YClO (P4/nmm): finding the right biaxial strain in the (110) plane for a target minimum direct gap

Goal for YClO (P4/nmm): find the biaxial strain in the (110) plane at which its minimum direct gap reaches 5.258 eV, within 0.040 eV. We calculate this with rSCAN in VASP. All geometries had been relaxed with PBE before this step. The available settings are limited to 0, +1.5, +3 and +4.5 %, and the answer must be sought among these.

First run at 0 %: 5.639 eV.

Since the first run already used an extreme setting and its value was too high, the search can only move one way. +1.5 % is next and gives 5.572 eV.

That moved toward the target but fell short, so a run further on at +3 % gives 5.367 eV.

Going by a linear estimate, about +3.8 %. The nearest setting is +4.5 %, giving 5.166 eV.

No setting hits the target. +3 % and +4.5 % are neighbours and their results bracket 5.258 eV, yet both miss the tolerance. Best of the two is +4.5 % with 5.166 eV. Interpolating linearly, the target would be reached at about +3.8 %.